We asked at which strain along [1-100] under uniaxial stress the volume per atom of Si (P6_3/mmc) reaches 20.016 Å³, to within 0.010 Å³, and answered this with PBEsol calculations in Quantum ESPRESSO. Runs could be performed only at -1, -0.5, 0, +0.5 and +1 %.

Starting at +0.5 %, we obtain 20.076 Å³. Our value is too high. We know that stretching a crystal usually gives it more volume, so the next setting to try is 0 %, and it yields 20.016 Å³. This is within the tolerance, so the search is complete.